For ScInO3 (R3c), the aim is to find the biaxial strain in the (0001) plane at which the maximum zone-centre phonon frequency without LO shift comes to 624.29 cm⁻¹ within 3.00 cm⁻¹. Calculations with PBE, carried out in the unnamed code, settle the matter. The search is confined to the settings -4.5, -3, -1.5 and 0 %, since these are the only ones at which a run can be made.

We begin at 0 %, where the calculation gives 606.11 cm⁻¹. The search began at an end of the available settings, where the result proved too low. With every remaining option on the opposite side, the natural next step was −1.5 %, and it produced 625.28 cm⁻¹. This lies within the tolerance, and the search ends here. The setting that gives exactly 624.29 cm⁻¹ lies, by interpolation between the runs, at about −1.42 %.